The question is simple: for which pressure does the elastic constant C12 of TaC (rock salt) come to 139 GPa, within a margin of 1 GPa? Calculations with PBEsol in VASP supply the answer. Any answer has to come from a short list, since runs are available at 0, 2, 4, 6 and 8 GPa and nowhere in between.

Starting at 0 GPa, we obtain 136 GPa.

The search began at an extreme setting, and the result came out too low. That leaves settings on one side only. Trying 2 GPa next gives 139 GPa. Close enough to the target of 139 GPa, that result ends the search.